Among 8 crystals that contain oxygen, the aim is to find one with a minimum direct gap of 2.738 eV, within 0.100 eV, calculating one candidate at a time with HSE06+D3(BJ) in VASP 6.6.1. All calculations start from structures relaxed earlier with PBE. Listed below is the mean atomic mass of each candidate, which is already known.

```
candidate         mean atomic mass (u)
SiO2 (I-42d)                     20.03
MgSn5O6 (Cm)                     59.49
ZnCdSi2O6 (R3)                   33.00
K2Si2Pb2O7 (P-3)                 50.83
SnSiO4 (Pmn2_1)                  35.13
Cs6Br4O (R-3c)                  103.01
Si2GeO6 (C222)                   24.98
Al2O3 (C2/m)                     20.39
```

As earlier results for crystals that contain oxygen show, those with a higher mean atomic mass tend to have a smaller minimum direct gap, which serves as a guide in choosing candidates. First, Si2GeO6 is calculated, giving a minimum direct gap of 6.234 eV. Too high a result points to a higher mean atomic mass, and MgSn5O6, at 59.49 u, is calculated next, yielding 2.375 eV. A straight line through the last two results puts the target at a mean atomic mass of about 56.24 u. Of the candidates left, K2Si2Pb2O7 comes nearest at 50.83 u, and it gives 4.422 eV. Taken together, the three runs narrow the expected mean atomic mass of the wanted crystal to the range between 50.83 u and 59.49 u, with 2.738 eV as the aim. None of the candidates not yet tried lies in that range, so the search stops here. The closest value obtained was 2.375 eV, for MgSn5O6.